Here the biaxial strain in the (100) plane is varied until the calculated volume per atom of MgPb7S8 (P2/m) lies within 0.05 Å³ of 25.82 Å³. All runs use MACE-MPA-0 in MACE. The available settings are -3, -2, -1 and 0 %, and runs at any other setting are not possible.

Starting at 0 %, the workflow obtains 26.17 Å³.
The value obtained so far is too high. Because stretching a crystal usually gives it more volume, the search moves to -1 %, which gives 25.85 Å³.
Since the result falls inside the tolerance, the search is complete after two runs.